## HgTe (zinc blende): the thickness of a film with (110) faces that gives a chosen minimum direct gap

At which thickness of a film with (110) faces does the minimum direct gap of HgTe (zinc blende) reach 0.241 eV, within 0.020 eV? Calculations with PBE in Quantum ESPRESSO 7.5 answer this. Calculations can be done at 7.1, 9.4, 11.8 and 14.1 Å and at no other setting.

The first value, obtained at 7.1 Å, is 0.688 eV.

A value that is too high at the outermost setting leaves a single direction open. The search therefore continues with 9.4 Å and obtains 0.649 eV.

The direction was right, but the step was too short. A run further on, at 11.8 Å, gives 0.335 eV.

The last step went the right way but not far enough, so the next run is at 14.1 Å, further on. It gives 0.254 eV.

This is within the tolerance, and the search ends.